We seek the thickness of a film with (001) faces at which BaMoS4 (I4_1/a) has a minimum direct gap of 1.246 eV, to within 0.030 eV, and we use PBEsol in GPAW to find it. The calculations cover only the settings 4.1, 8.1, 12.2 and 16.2 Å.

At 16.2 Å, the starting point, the calculation yields 1.062 eV. With the first run at the outermost setting and its value too low, all remaining settings lie on a single side. The calculation therefore continues with 12.2 Å, which yields 1.133 eV. Still short of the target after a step in the right direction, we go on to 8.1 Å and obtain 1.256 eV. This lies within the tolerance, and the search ends after three runs.